We want the biaxial strain in the (001) plane at which Al2GaInSe6 (Cm) has a density of 4.041 g/cm³, give or take 0.020 g/cm³, and find it with r2SCAN in VASP 6.6.1. The runs are restricted to -1.2, 0, +1.2 and +2.4 %. No other settings can be used.

The first run, at 0 %, gives 4.174 g/cm³. As stretching a crystal usually lowers its density, and the result so far is too high, +1.2 % is tried next. It yields 4.092 g/cm³.

The linear estimate based on the last two results is about +1.9 %, so the next run is at +2.4 %, the nearest available setting. It gives 4.008 g/cm³. None of the available settings is within the tolerance. The target, 4.041 g/cm³, falls between the results for +1.2 % and +2.4 %, and these two are neighbours. Of the two, +2.4 % is closer, with 4.008 g/cm³. Drawing a straight line between the two results gives about +1.9 % for the target.